### Adjustment of the share of Si replaced by Ge for a chosen volume per atom of WSi2 (I4/mmm)

At what share of Si replaced by Ge does the volume per atom of WSi2 (I4/mmm) come to 14.4 Å³, within 0.1 Å³? Calculations with r2SCAN+SOC in the unnamed plane-wave code provide the answer. I could run the calculations only at the following settings: 0, 12.5, 62.5, 87.5 and 100 %.

The first run, at 87.5 %, gave 14.9 Å³. Too high a value and no indication of direction led to a second run, at 100 %, which yielded 15.1 Å³.

According to a linear estimate, the target lies at about 56 %. The run at 62.5 %, as close to this as the settings allow, gave 14.4 Å³. The result meets the target of 14.4 Å³ within the tolerance, which ended the search after three runs.